### Finding the biaxial strain in the (001) plane at which TaAlO4 (Cmc2_1) reaches a given volume per atom

The target is a volume per atom of 11.866 Å³ for TaAlO4 (Cmc2_1), within 0.010 Å³, and the setting to find is the biaxial strain in the (001) plane. The runs used r2SCAN in the unnamed code. We can only run the calculations at -1.5, -0.75, 0, +0.75 and +1.5 %.

Run one, at −1.5 %: 11.729 Å³. The value so far is too low. Since stretching a crystal usually gives it more volume, the next run was 0 %, which gave 11.861 Å³. This meets the target of 11.866 Å³ within the tolerance, and the search stops after two runs.